At which strain along [0001] under uniaxial stress does the volume per atom of Cd5Te2SeS2 (R3m) come to 28.90 Å³, within 0.01 Å³? This is answered by PBEsol calculations carried out in the unnamed code. Calculations can be carried out only at -2.25, -1.5, -0.75 and 0 %.

At 0 %, a value of 28.98 Å³ is obtained. It is known that stretching a crystal usually gives it more volume. With the current value too high, -1.5 % was therefore chosen next, and 28.82 Å³ was obtained.

A linear estimate from the last two runs puts the target near -0.75 %. At -0.75 %, the closest setting available, 28.90 Å³ is obtained. Since the target is reached within the tolerance, the search is complete.